We want to find the pressure at which W (bcc) has a mean nearest-neighbour distance of 2.719 Å, to within 0.001 Å. The calculations use EAM in LAMMPS. In this set of calculations, runs are possible at 0, 2, 4 and 6 GPa and nowhere in between.

A first run at 4 GPa comes out at 2.708 Å.

The current value is too low. From physics, pressure usually brings the atoms closer together, so the search moves on to 2 GPa. The result is 2.714 Å.

A linear estimate from the last two points puts the target near 0.3 GPa, so we run at 0 GPa, the closest setting, and get 2.719 Å.

This is within the tolerance, and no further runs are needed.